**Which biaxial strain in the (0001) plane brings Mn3Fe3Sn2 (P-6m2) to the wanted net spin moment per atom**

You wanted to know at which biaxial strain in the (0001) plane Mn3Fe3Sn2 (P-6m2) has a net spin moment per atom of 2.03 μB, to within 0.01 μB. I ran r2SCAN in the unnamed code at several settings to find out. For the geometries, I used structures relaxed with PBE. The setup allows runs at -3, -1.5, 0 and +1.5 %, but not at any other setting.

The run at −3 % came first, with 1.96 μB.

After the first result came back too low at an end of the range, the search could only go one way. −1.5 % was next in line and returned 2.03 μB. This lands close enough to the target of 2.03 μB, and the search ended after two runs.